This page records a search among 13 crystals of two elements for a density of 3.8 g/cm³, with a tolerance of 0.4 g/cm³. Each candidate is calculated in turn with PET-OMat-S in UPET.

The following table lists the candidates together with their mean atomic mass, known beforehand.

| candidate | structure | mean atomic mass (u) |
|---|---|---|
| Ni2P | Pnma | 49.45 |
| FeGe | zinc blende | 64.24 |
| Lu2Zn17 | R-3m | 76.92 |
| Al2Ga | I4/mmm | 41.23 |
| La4Bi3 | I-43d | 168.94 |
| Ge7Sn3 | Imm2 | 86.45 |
| LiSi2 | I4/mcm | 21.04 |
| AlW | P4/mmm | 105.41 |
| Al3Ga | P2_1/m | 37.67 |
| Pd3Ir2 | Immm | 140.74 |
| TiO2 | fluorite | 26.62 |
| NaPt2 | cubic Laves | 137.72 |
| NaPd3 | I4/mmm | 85.56 |

In earlier work on crystals of two elements, the density has generally been higher where the mean atomic mass is higher, so we pick candidates with that in mind.

The first candidate is AlW, and its density comes out as 11.3 g/cm³. Too high, then, so we look for a lower mean atomic mass and pick LiSi2 (21.04 u). The result is 2.4 g/cm³. The last two results, taken on a straight line, reach the target at a mean atomic mass of approximately 34.31 u. The candidate closest to this value is Al3Ga (37.67 u), for which the result is 3.7 g/cm³. That matches the target of 3.8 g/cm³, and the search stops after three runs.